### Volume per atom of SiGe (P3m1) as a function of biaxial strain in the (0001) plane

Task: find the biaxial strain in the (0001) plane that brings the volume per atom of SiGe (P3m1) to 22.47 Å³ (tolerance 0.06 Å³). Method: Tersoff, program: LAMMPS 22 Jul 2025. The calculations are restricted to the settings 0, +1.2, +2.4 and +3.6 %.

A first calculation at +2.4 % returns 22.08 Å³.

The current result is too low. It is known that stretching a crystal usually gives it more volume. The search therefore moves to +3.6 %, which yields 22.49 Å³.

The tolerance is met, so no further run is needed.